## Mg2SiGeO6 (R3): biaxial strain in the (0001) plane required for a target density

Aim: find the biaxial strain in the (0001) plane at which Mg2SiGeO6 (R3) has a density of 4.224 g/cm³, within 0.005 g/cm³. Calculations with rigid-ion Morse in LAMMPS. Only the following settings are open for runs: -0.5, 0, +0.5 and +1 %.

Initial setting -0.5 %. Result: 4.283 g/cm³. So far the value is too high. The next run uses 0 %, chosen because stretching a crystal usually lowers its density. It gives 4.252 g/cm³. A straight line through the last two runs reaches the target at about +0.45 %. Nearest available setting +0.5 %: 4.221 g/cm³. The target was 4.224 g/cm³, and this result is within tolerance. Done.